## The mean nearest-neighbour distance of W2Si3Ge (Cmmm) as a function of pressure

Calculations with PBEsol in the unnamed plane-wave code are used to answer one question: at which pressure does W2Si3Ge (Cmmm) reach a mean nearest-neighbour distance of 2.5953 Å, within 0.0010 Å? The choice is restricted. Runs are possible at 0, 2.5, 5 and 7.5 GPa, and not at values in between.

We start at 0 GPa. The result is 2.6025 Å. Here the result is too high. Since pressure usually brings the atoms closer together, we can tell where to look rather than guess. The next run uses 2.5 GPa, and it yields 2.5954 Å. We are now within the tolerance, and the search is complete.